We search 14 crystals with the Heusler structure for a lattice parameter a of 5.8051 Å. The tolerance is 0.0500 Å. Candidates are calculated one at a time with PET-OMat-S in UPET.

The candidates and their known mean atomic mass:

```
candidate	mean atomic mass (u)
FeRu2Si	71.5
TiAl2Co	40.2
NaLi2As	27.9
MnAlCu2	52.3
TiCo2Bi	93.7
Li2AgAu	79.7
FeRu2Sn	94.2
CoRu2Sn	94.9
AlCu2Ag	65.5
MnGaNi2	60.5
Sr2SmIn	110.1
LiGdHg2	141.3
Zr2HfGa	107.7
AlCu2Au	87.8
```

Earlier results for crystals with the Heusler structure show a trend. Those with a higher mean atomic mass mostly have a larger lattice parameter a. We use this to guide the choice.

1. First candidate: FeRu2Sn, with a lattice parameter a of 6.2289 Å.
2. Too high. The next choice is Li2AgAu, whose mean atomic mass is lower, at 79.7 u. Its result is 6.2933 Å.
3. The result for Li2AgAu moved away from the target, against the rule of thumb. So the mean atomic mass is not all that counts. The search continues. We are above the target. We pick a crystal with a lower mean atomic mass. That is MnGaNi2, with 60.5 u, and it gives 5.7876 Å.

MnGaNi2 gives 5.7876 Å, close enough to 5.8051 Å. We stop here, after three runs.